## Choosing among crystals that contain indium to match a set effective electron mass

The aim is to find a crystal among 11 crystals that contain indium whose effective electron mass is 0.63 mₑ, accurate to 0.02 mₑ. Candidates are run one at a time with r2SCAN+D3(BJ)-ATM in the unnamed plane-wave code. Earlier calculations provide the band gap for every candidate, shown here.

```
candidate              band gap (eV)
In4As3P (Cmm2)                  0.37
Al5GaIn2As8 (I-4m2)             1.43
Sc2AlIn2N5 (R3m)                2.19
Sc3Al3Ga2In3BN12 (P3)           1.65
Sc3Al3Ga3In2BN12 (P3)           2.12
In2Au2SeS3 (C2)                 1.67
CuInS2 (P-4m2)                  0.36
In4TeSeS2 (P3m1)                0.62
GaInS2 (R3m)                    1.49
In5BN6 (P31m)                   0.44
Sc4InN5 (I4/m)                  1.32
```

Among crystals that contain indium, a larger band gap has mostly gone with a larger effective electron mass in earlier results. We use this to choose the next candidate.

The search begins with Sc3Al3Ga3In2BN12, giving 0.27 mₑ.

The value falls short of the target, which points to a larger band gap. The next candidate is Sc2AlIn2N5, with 2.19 eV, giving 0.64 mₑ.

This is the crystal in question, found after two runs.